# Finding the biaxial strain in the (001) plane that gives MnFeNi2 (P4/mmm) its desired maximum atomic spin moment

At which biaxial strain in the (001) plane does the maximum atomic spin moment of MnFeNi2 (P4/mmm) reach 2.688 μB, within 0.009 μB? Calculations with PBEsol in Quantum ESPRESSO 7.5 are used to answer this question. Within this study, a crystal can be computed at -3, -2, -1 and 0 % only.

At 0 %, the starting point, the calculation returns 2.741 μB. With the extreme setting of the first run giving too high a result, every remaining candidate lay on a single side of it. Of these, -2 % was tried next, and the calculation returned 2.620 μB. A linear estimate from the two most recent results points to roughly -0.9 %. The closest setting that can be used is -1 %, and it yields 2.683 μB. With this result inside the tolerance, the search is complete after three runs.

The following table summarises each of these runs in turn, from the first to the last.

<table>
<tr><th>strain (%)</th><th>max. spin moment of an atom (μB)</th></tr>
<tr><td>0</td><td>2.741</td></tr>
<tr><td>-2</td><td>2.620</td></tr>
<tr><td>-1</td><td>2.683</td></tr>
</table>